The aim is a crystal among 8 crystals of space group R3m that contain sulfur whose band gap is 2.35 eV, within 0.05 eV. The band gap is obtained with PW91 in SIESTA for one candidate after another.

Earlier calculations provide the formation energy of all candidates. They are listed here.

```
candidate   formation energy (eV/atom)
MgZn4SeS4                      −0.9305
Mg3Cd2TeS4                     −1.0653
MgHg4SeS4                      −0.5563
Cd7SeS6                        −0.6723
Cd4HgS5                        −0.6290
Mg4CdS5                        −1.3930
MgCd4SeS4                      −0.8474
CdZnS2                         −0.7485
```

Earlier results for crystals of space group R3m that contain sulfur show that those with a higher formation energy mostly have a smaller band gap. This trend guided the choice of candidates.

1. The first candidate is CdZnS2, with a band gap of 1.37 eV.
2. The result falls short of the target. Mg3Cd2TeS4, whose formation energy is lower at −1.0653 eV/atom, follows and gives 0.42 eV.
3. The result for Mg3Cd2TeS4 moved away from the target, against the rule of thumb. So the formation energy is not all that counts, and the search goes on. Since the value is below the target, Mg4CdS5 is chosen for its lower formation energy of −1.3930 eV/atom. Its result is 2.35 eV.

The crystal matches the target of 2.35 eV. The search ends after three runs.